## Screening of crystals of space group I4/mmm that contain nitrogen for a given mean nearest-neighbour distance

The goal is a crystal with a mean nearest-neighbour distance of 2.018 Å, within 0.009 Å. The candidates are 9 crystals of space group I4/mmm that contain nitrogen. We compute them one after another with rev-vdW-DF2 in VASP 6.6.1.

For guidance, the known mean atomic mass of each candidate appears below.

```
candidate   mean atomic mass (u)
MoN                           55
Na2La2NCl5                    52
Zr3CN2                        52
Nb3CN2                        53
NiPb2N2                      100
MnPb2N2                       99
FePb2N2                      100
CrPb2N2                       99
Ti3CN2                        31
```

Earlier results for crystals of space group I4/mmm that contain nitrogen show that a higher mean atomic mass mostly goes with a smaller mean nearest-neighbour distance. This trend guides the choice of candidates.

The first candidate is MoN. Its mean nearest-neighbour distance comes out as 2.079 Å. The value lies above the target, so we move to a higher mean atomic mass. MnPb2N2 has 99 u and gives 2.101 Å. MnPb2N2 does not follow the trend. Its result moves away from the target, so the mean atomic mass is not the sole guide. The search goes on. Since the value is above the target, we try NiPb2N2, with a higher mean atomic mass of 100 u. This gives 2.021 Å. This crystal is therefore the one sought, and the search ends.